# Finding the biaxial strain in the (0001) plane at which TaW3Mo2N6 (P3m1) reaches a target volume per atom

The goal is a volume per atom of 10.21 Å³ for TaW3Mo2N6 (P3m1), within 0.02 Å³, by adjusting the biaxial strain in the (0001) plane. The runs below were done with r2SCAN in VASP 6.6.1. Runs can be set up at -1.6, -0.8, 0, +0.8 and +1.6 %, but not at any setting other than these.

The first run, at +0.8 %, gives 10.43 Å³. So far the result is too high, and because stretching a crystal usually gives it more volume, the search moves to 0 %. That run gives 10.32 Å³.

From a straight line through the two most recent results, the target should be at about −0.80 %. The run at −0.8 %, as close as possible to that, gives 10.21 Å³. That is within tolerance of the target, so the search stops here.